### Tuning the lattice parameter c of ZnCdSn2O4 (Imm2) by pressure

Runs with LDA in CP2K determine at which pressure the lattice parameter c of ZnCdSn2O4 (Imm2) comes to 8.03 Å, within 0.04 Å. The settings open to calculation are 0, 1.5, 3 and 6 GPa, and no others.

A first run at 0 GPa yields 8.53 Å. The value so far is too high. Since pressure usually shortens the lattice parameters, the next run uses 1.5 GPa, which gives 8.25 Å.

A linear estimate through the last two results gives about 2.7 GPa. Nearest available is 3 GPa: 8.04 Å. This is within the tolerance. The search is complete after three runs.